Question: at which biaxial strain in its plane does the band gap of ScBi2SbTe4Se2 (single layer) reach 0.829 eV, within 0.006 eV? Answered with PBE calculations in GPAW. The available settings are 0, +1.5, +3 and +6 %, and no runs can be made at other values.

Run 1 at 0 % yields 0.906 eV.

The first run used a setting at one end of the available range, and its value came out too high. Only settings on one side remain, so the next run uses +3 %. It gives 0.830 eV. This meets the target within the tolerance, and no further runs are needed.